Setting the volume per atom of SrHF (half-Heusler) with the biaxial strain in the (001) plane: a worked example

The target is a volume per atom of 16.72 Å³ for SrHF (half-Heusler). A deviation of up to 0.03 Å³ is acceptable. We change the biaxial strain in the (001) plane and calculate with PBE in CP2K 2026.2. Only the following settings can be chosen for a run: -1.5, -0.75, 0, +0.75 and +1.5 %.

First we try 0 %. We obtain 16.88 Å³.
The current value is too high. Here the physics helps, since stretching a crystal usually gives it more volume. The next setting is therefore -1.5 %. It gives 16.53 Å³.
A straight line through the two latest points crosses the target at roughly -0.69 %. So we go to -0.75 %, the nearest setting. This gives 16.70 Å³.
The result is close enough to the target of 16.72 Å³. We can stop the search now.